# Which biaxial strain in the (010) plane gives PtMo (Pmma) the Fermi velocity we want?

At which biaxial strain in the (010) plane does the Fermi velocity of PtMo (Pmma) reach 3.82 ×10⁵ m/s, within 0.01 ×10⁵ m/s? I answer this with PBEsol calculations in GPAW 26.7.0. For this exercise, runs are possible at 0, +0.75, +1.5 and +2.25 % only.

My first run, at 0 %, gives 3.75 ×10⁵ m/s. Because the first setting was already the last one available in its direction, a value that is too low leaves me with one side to search. I pick +0.75 % and obtain 3.82 ×10⁵ m/s. Close enough: the search finishes here, after two runs in total.